Among 11 crystals that contain tungsten, we look for one with a formation energy of -0.3962 eV/atom, to within 0.0300 eV/atom. Each candidate is calculated in turn, with r2SCAN in VASP 6.6.1. We start from known values. Earlier calculations give the following mean nearest-neighbour distances:

```
candidate,structure,mean nearest-neighbour distance (Å)
HfW,R-3m,2.959
TiW3Si2C6,P31m,1.949
NbAl6W,Cmmm,2.689
WP2,C2/m,2.384
WMo3,P4/mmm,2.732
W2Ge3,I4/mmm,2.681
ZrTiWC2,R3m,2.166
ZrTi2WSi4,Pmmm,2.586
W3As4,I4/mmm,2.619
AgW3,Fm-3m,2.763
W3Mo2Si10,C2/m,2.585
```

Earlier results for crystals that contain tungsten show that those with a larger mean nearest-neighbour distance mostly have a higher formation energy. We use this to guide the choice.

The first candidate is HfW, and its formation energy comes out as 0.4710 eV/atom. Since the result is above the target, we pick WP2, with a smaller mean nearest-neighbour distance of 2.384 Å. Result: -0.3766 eV/atom. That matches -0.3962 eV/atom within the tolerance, so this crystal is our answer.